Among 12 crystals of space group R3, we look for an effective hole mass of 0.662 mₑ, within 0.070 mₑ. Calculations with RPBE in GPAW test the candidates one after another. Each crystal structure was first relaxed with PBE, then used in these calculations.

From earlier calculations, we already have the band gap for each candidate:

| candidate | band gap (eV) |
|---|---|
| Mg2SiGeO6 | 4.5 |
| LuSc2AlO6 | 4.5 |
| Al3GaS6 | 2.0 |
| Li2TaNbSe6 | 0.6 |
| Li2TaNbS6 | 1.2 |
| Mg2TiSiO6 | 3.4 |
| LuAlBi2O6 | 3.0 |
| ScAl2BiO6 | 3.0 |
| NaLiTaNbO6 | 3.2 |
| MgTeO | 0.4 |
| Si5GeSnC5 | 1.6 |
| YAl2InO6 | 3.3 |

Among crystals of space group R3, a larger band gap mostly goes with a larger effective hole mass. Earlier results show this. We use it to pick the next candidate. For Mg2SiGeO6, the first candidate, the calculation gives 2.235 mₑ. The value is above the target. Next is Si5GeSnC5, with a smaller band gap of 1.6 eV. It gives 0.581 mₑ. By a straight line through the last two points, the target needs a band gap near 1.7 eV. Al3GaS6 is closest, at 2.0 eV, and gives 0.673 mₑ. Close enough. This is the crystal with a result near 0.662 mₑ, and no more candidates are needed.